In4SbP3 (P-43m): share of In replaced by Ga required for a target maximum zone-centre vibration frequency

The aim is the share of In replaced by Ga that brings the maximum zone-centre vibration frequency of In4SbP3 (P-43m) to 290.45 cm⁻¹, within 3.00 cm⁻¹. Calculations with PBE in VASP answer this. The accessible settings are limited to 0, 25, 50, 75 and 100 %.

The first run, at 100 %, gives 323.92 cm⁻¹. The first run, at the limit of the available settings, gave too high a value. Only the settings on one side are left, and 50 % is tried next: 307.57 cm⁻¹. The last step went the right way but not far enough, so the next run is at 25 %, further on. It gives 295.11 cm⁻¹. Continuing in the same direction to 0 % gives 282.24 cm⁻¹, as the last step was not large enough. No setting meets the tolerance. The target 290.45 cm⁻¹ lies between the results for the neighbouring settings 0 % and 25 %, and neither is close enough. The closest is 25 %, with 295.11 cm⁻¹. Linear interpolation reaches the target at about 16 %.